# The density of Cu2Au (CdI2 type) as a function of strain along [0001] under uniaxial stress

Using LDA in VASP, we search for the strain along [0001] under uniaxial stress at which Cu2Au (CdI2 type) has a density of 13.674 g/cm³, to within 0.007 g/cm³. Calculations are available only at -3, -2, -1 and 0 %.

The calculation at 0 %, the starting point, gives 13.542 g/cm³. It is known that stretching a crystal usually lowers its density. As the result was too low, the search moved to −2 % and obtained 13.636 g/cm³.

From the last two runs, a linear estimate puts the target at about −2.8 %. The closest available setting is −3 %, which gives 13.672 g/cm³. The result meets the target of 13.674 g/cm³ within the tolerance, ending the search after three runs.